To locate the share of Th replaced by Gd giving a net spin moment per atom of 2.980 μB (within 0.080 μB) for ThFe3 (R-3m), a series of PBEsol calculations was run in the unnamed code. The grid of settings comprised 0, 33.3, 66.7 and 100 % only.

Starting at 66.7 %, we obtained 2.486 μB. As the first result lay below the target and its dependence on the setting was not yet known, the next run was made at 33.3 %. This gave 1.962 μB. The straight line through the previous two runs crossed the target at about 98 %. At 100 %, the setting nearest to this, the value was 2.932 μB. The result met the target of 2.980 μB within the tolerance, so no further runs were made.